Selection from crystals of space group P4/mmm by density of states near the Fermi level

Calculations with PBE (FLEUR) were run on one candidate after the other to find which of 12 crystals of space group P4/mmm has a density of states near the Fermi level of 0.606 states/eV per atom, with a tolerance of 0.020 states/eV per atom. Structural relaxation had been carried out separately with PBEsol, prior to the calculations reported here. The table that follows gives the mean atomic mass of each candidate, known in advance.

```
candidate  mean atomic mass (u)
Hf2AlCu                     112
ZrNbO4                       41
BeNiPt2                     114
ZrZn2Al                      62
ZrTiC2                       41
ScAlSb2                      79
BaHfZn2                     112
Ba2NbVO6                     51
NbAlRu2                      81
TiGaCo2                      59
MgNiH2                       21
CaCuO2                       34
```

Earlier results for crystals of space group P4/mmm show that those with a higher mean atomic mass mostly have a higher density of states near the Fermi level. This trend guided the choice of candidates. First in line is Ba2NbVO6, yielding 0.291 states/eV per atom. Since the value is below the target, the next choice is NbAlRu2, whose mean atomic mass is higher at 81 u. The result is 0.301 states/eV per atom. Below target. Next is BeNiPt2, chosen for its higher mean atomic mass (114 u), with the result 0.871 states/eV per atom. Too high. A crystal with a lower mean atomic mass is chosen, Hf2AlCu (112 u), and gives 0.616 states/eV per atom. Hence this crystal is the one being looked for, and no further candidates need to be examined.